Candidates among crystals of two elements for a required Debye temperature

A Debye temperature of 485.82 K, within 20.00 K, was sought among 9 crystals of two elements by calculating one candidate at a time with PBEsol in GPAW.

Values of the mean nearest-neighbour distance, obtained in earlier calculations, are available for all candidates and are listed below.

```
candidate           mean nearest-neighbour distance (Å)
BaCa3 (Fm-3m)                                      3.85
LaSn3 (Cu3Au type)                                 3.35
Mg3P2 (P-3m1)                                      2.58
NiPt3 (Cu3Au type)                                 2.71
MoSi2 (P6_222)                                     2.55
AlNi3 (Cu3Au type)                                 2.49
TaN (WC type)                                      2.22
Cd3Mo (Cu3Au type)                                 2.94
Cr3Sn (Pm-3n)                                      2.44
```

In the search, use was made of the tendency, seen in earlier results for crystals of two elements, of a larger mean nearest-neighbour distance to go mostly with a lower Debye temperature.

For Cd3Mo, the first candidate, the calculation gave 292.19 K.

As the value fell short of the target, Cr3Sn, whose mean nearest-neighbour distance is smaller at 2.44 Å, was calculated next and gave 478.61 K.

This crystal is thus the one that was looked for, and no further candidates were calculated.